The aim is a maximum atomic spin moment of 0.677 μB for CeSb (rock salt), within 0.007 μB, by changing the biaxial strain in the (001) plane. Each setting was calculated with PBEsol, using VASP 6.6.1. One thing to be aware of is that the setting cannot be varied freely. Runs are possible at -2, -1, 0, +1 and +2 % and at no other values.

The first run, at 0 %, gives 0.692 μB.

That lies above the target, and from one run there is no way to know the right direction. So I checked −2 %, and it gives 0.619 μB.

With the target somewhere between −2 % and 0 %, the obvious next setting is −1 %. The result is 0.658 μB.

Between −1 % and 0 % there is no setting left to try, and neither result is within the tolerance of the target. The target, 0.677 μB, lies between them. The nearest result is that of 0 %, 0.692 μB, and a linear interpolation puts the crossing at about −0.4 %.